**SiGe (wurtzite): mean nearest-neighbour distance against biaxial strain in the (0001) plane**

Which biaxial strain in the (0001) plane brings the mean nearest-neighbour distance of SiGe (wurtzite) to 2.417 Å? We accept results within 0.002 Å. Each run is done with VASP 6.6.1 at the r2SCAN level. Runs can be done at 0, +1.5, +3 and +4.5 % and nowhere else. Any answer has to come from one of these settings.

Run 1 is at 0 % and gives 2.396 Å. The last result is too low. The relevant physics is that stretching a crystal usually moves its atoms apart. +1.5 % lies on the side this suggests. Its result is 2.418 Å. This value is close enough to the target of 2.417 Å. The search took two runs. For exactly 2.417 Å, interpolation gives a setting of about +1.43 %.